Runs at different values of the biaxial strain in the (0001) plane were performed with MACE-MPA-0 in MACE in order to bring the volume per atom of AlH3 (R-3c) to 8.713 Å³, within 0.020 Å³. Only the settings -2.4, -1.6, -0.8 and 0 % could be sampled in the runs.

The initial run is performed at 0 % and gives 8.942 Å³. The last value was found to be too high. This points to the side of -1.6 %, because stretching a crystal usually gives it more volume, and a value of 8.716 Å³ was obtained with that setting. This result meets the target within the tolerance. The search was accordingly concluded, two runs having been made in all.